For Mg5ZnO6 (P31m), where does the lattice parameter c hit 5.6349 Å, to within 0.0300 Å, as we vary the share of Mg replaced by Cd? We find out with PBEsol in VASP. What we have to work with is a fixed set of settings, namely 0, 20, 60, 80 and 100 %.

First we try 20 %. That gives 5.2297 Å.

Too low, but one run alone doesn't show the direction, so we try 0 % next and get 5.0915 Å.

Drawing a straight line through the last two points puts the target near 79 %, so we go to 80 %, the closest available setting, and get 5.4813 Å.

Right direction, not enough distance, so we push on to 100 %, which gives 5.6322 Å.

That is within the tolerance of the target, so the search stops here.